We want to find, among 12 oxygen vacancies, a crystal whose defect formation energy is 3.0 eV, allowing 0.2 eV. The defect formation energy is calculated for one candidate after another with r2SCAN+D3(BJ) in VASP 6.6.1. For each candidate the maximum shift of a host atom is known from earlier calculations, and the values are as follows.

| candidate | crystal structure | defect | max. shift of a host atom (Å) |
|---|---|---|---|
| AgNO2 | Imm2 | O vacancy, cell of 31 atoms | 0.6 |
| ZnCdH4O4 | P2/m | O vacancy (3-fold site), cell of 29 atoms | 1.0 |
| Al2CdSnO6 | P-3m1 | O vacancy (next to 1 Al), cell of 29 atoms | 0.7 |
| BiClO | P4/nmm | O vacancy, cell of 23 atoms | 0.3 |
| BaP2H4O4 | Ccce | O vacancy, cell of 43 atoms | 0.2 |
| As3H5O10 | P-1 | O vacancy (site 2 of 5), cell of 35 atoms | 1.0 |
| MgSn3O4 | I4mm | O vacancy, cell of 31 atoms | 0.1 |
| BiC2O3 | C2/m | O vacancy (1-fold site), cell of 35 atoms | 0.6 |
| HfO2 | CdI2 type | O vacancy, cell of 26 atoms | 0.0 |
| ZrO2 | CdI2 type | O vacancy, cell of 26 atoms | 0.1 |
| CdSn5O6 | Pmm2 | O vacancy (site 4 of 4), cell of 23 atoms | 0.5 |
| SbOF | Pnma | O vacancy, cell of 23 atoms | 0.3 |

Earlier results for oxygen vacancies show that those with a larger maximum shift of a host atom mostly have a lower defect formation energy, and this guides the choice. The search begins with the O vacancy in MgSn3O4, whose defect formation energy turns out to be 4.8 eV. Too high. The next candidate, the O vacancy in CdSn5O6, has a larger maximum shift of a host atom of 0.5 Å and gives 3.6 eV. From a linear estimate based on the last two results, the target lies at a maximum shift of a host atom of about 0.7 Å. The nearest remaining candidate, the O vacancy in Al2CdSnO6 with 0.7 Å, gives 2.9 eV. The search is complete after three runs, since this crystal meets the requirement.